The question was at which biaxial strain in the (0001) plane the density of KNbO3 (R3m) comes to 4.545 g/cm³, within 0.010 g/cm³. I answered it by calculations with LAK in VASP 6.6.1. Runs are possible only at the following settings: -2.25, -1.5, -0.75 and 0 %.

The calculation at 0 %, the first of the series, gave 4.466 g/cm³. It is known that stretching a crystal usually lowers its density. As the value was too low, the next run used -0.75 %, and the result was 4.516 g/cm³. On a straight line through the two latest runs, the target falls at about -1.19 %. The run at -1.5 %, the closest available, gave 4.564 g/cm³. I was not able to find a setting that reaches the target. The results for -1.5 % and -0.75 %, which are adjacent among the available settings, bracket 4.545 g/cm³ without either being within the tolerance. The closest result is that of -1.5 %, 4.564 g/cm³. On a straight line between the two, the target would be reached at about -1.20 %.

The following table summarises each run in turn, from first to last.

\begin{tabular}{lr}
\hline
strain (\%) & density (g/cm³) \\
\hline
0 & 4.466 \\
-0.75 & 4.516 \\
-1.5 & 4.564 \\
\hline
\end{tabular}